# Density of ZrHfW2Mo2 (Imm2) as a function of pressure

For ZrHfW2Mo2 (Imm2), which pressure gives a density of 13.07 g/cm³, within 0.03 g/cm³? Each run is an r2SCAN calculation in VASP 6.6.1. The set of possible settings is fixed. It consists of 0, 3, 6 and 9 GPa.

A first calculation at 6 GPa yields 12.92 g/cm³. Because pressure raises the density and the current value is too low, the next setting to try is 9 GPa. This yields 13.08 g/cm³. The target was 13.07 g/cm³. This result is within the tolerance, so the search ends.